Which biaxial strain in the (0001) plane brings Re (hcp) to the target strain normal to the plane?

Here we search for the biaxial strain in the (0001) plane at which the strain normal to the plane of Re (hcp) equals 1.63 % to within 0.20 %, using PBE in Quantum ESPRESSO 7.5. Calculations are only available at the following settings: -2.4, -1.2, +1.2 and +2.4 %.

Our first run is at +1.2 % and gives -0.83 %.

The value so far is too low. Since a crystal that is stretched in a plane usually gets thinner across it, the next setting to try is -1.2 %, which gave 0.80 %.

Drawing a straight line through the last two results puts the target at about -2.4 %. We run at -2.4 %, the closest setting available, and get 1.58 %.

This meets the target of 1.63 % within the tolerance, so no further runs are needed.

To keep things easy to follow, all runs are collected below in the order they were done.

```
strain (%)  normal strain (%)
1.2                     -0.83
-1.2                     0.80
-2.4                     1.58
```